My question here is which of 12 crystals of three elements reaches an elastic constant C12 of 84 GPa, with a tolerance of 3 GPa. I answered it by calculating candidates one after another with PET-OMat-S in UPET 0.3.1.

For each candidate I already have the volume per atom from previous calculations, which the following table lists.

| candidate | structure | volume per atom (Å³) |
|---|---|---|
| Si8PbC | R3m | 19.96 |
| B4PN3 | P3m1 | 7.19 |
| In2Au2Bi | P3m1 | 25.83 |
| CrNiAs2 | P-3m1 | 15.05 |
| GaAgSe2 | P-4m2 | 25.78 |
| Lu4Se3S | Pm-3m | 21.63 |
| Al4CuRu | R-3m | 16.62 |
| CrMoN2 | P-3m1 | 9.25 |
| InPdSi | I4mm | 18.29 |
| Fe5Cu4Pt | P4/mmm | 12.32 |
| Mg3Se2S | I-4m2 | 25.62 |
| BaSnS2 | R-3m | 29.50 |

Earlier results for crystals of three elements show that those with a larger volume per atom mostly have a lower elastic constant C12. I use this to guide the choice of the next candidate.

The search starts with InPdSi. Its elastic constant C12 is 75 GPa. This is too low, so I turned to a crystal with a smaller volume per atom: Al4CuRu, whose volume per atom is 16.62 Å³. It gives 82 GPa. This crystal is the one sought, and two runs were enough to find it.